Finding the pressure at which the volume per atom of NbMoN2 (P3m1) is 12.256 Å³, within 0.020 Å³, took several PBE calculations in VASP, which I describe below. Bear in mind that the calculations can be set up at 0, 2, 4 and 8 GPa and at no other settings.

I started at 4 GPa and got 12.456 Å³. The value so far was too high, and since pressure lowers the volume per atom, the next setting had to lie on the side that corrects this. I chose 8 GPa, which gave 12.247 Å³. Since this lies within the tolerance, the search was complete after two runs. An interpolation between the runs puts exactly 12.256 Å³ at around 7.83 GPa.